The aim is to locate the biaxial strain in the (0001) plane for which In2SeS (P-6m2) has a minimum direct gap of 0.33 eV, accurate to 0.02 eV, and VASP 6.6.1 calculations at the LDA level serve this purpose. The geometries entering these calculations stem from an earlier relaxation with PBE+D3(BJ). Because runs can be performed only at -1.6, -0.8, 0 and +0.8 %, the discussion that follows is confined to these settings.

The search begins at +0.8 %, where the result is 0.19 eV. A value that is too low at the very end of the range leaves only the settings on one side to be tried, and the search accordingly moved to -0.8 %, where the result was 0.47 eV. A linear estimate based on the two latest runs gives roughly 0.00 %, and the calculation at the closest available setting, 0 %, returns 0.33 eV. This lies within the tolerance, and the search ended there.